**The thickness of a film with (100) faces at which VO2 (P4_2/mnm) has the wanted maximum atomic spin moment**

The question is which thickness of a film with (100) faces gives VO2 (P4_2/mnm) a maximum atomic spin moment of 1.35 μB, to within 0.01 μB. I answered it with vdW-DF-cx calculations in SIESTA. All structures had been relaxed with PBE before these runs. Runs are only available at 6.9, 9.2, 11.5 and 13.7 Å.

Starting at 13.7 Å: 1.25 μB.

Since the starting run used an extreme setting and fell short, everything left lies on one side of it. 9.2 Å is next and gives 1.35 μB. This is within the tolerance, and the search is done.